The pressure giving a lattice parameter c of 17.617 Å ± 0.007 Å for ZrHfO4 (R-3m) is sought. Runs are made with MACE-MPA-0 in MACE 0.3.16. Only the settings 0, 1.5, 3, 4.5 and 6 GPa are available for calculation.

The search begins at 0 GPa, which gives 17.672 Å. Result so far: too high. It is known that pressure usually shortens the lattice parameters. Accordingly, 3 GPa was run next and gave 17.600 Å. Since the target falls between the values at 0 GPa and 3 GPa, a run at 1.5 GPa follows. Result: 17.635 Å. The results for the neighbouring settings 1.5 GPa and 3 GPa enclose the target of 17.617 Å, but neither lies within the tolerance, so no suitable setting was found. The nearer of the two is 3 GPa, which gave 17.600 Å. Interpolating linearly, the target is reached at about 2.3 GPa.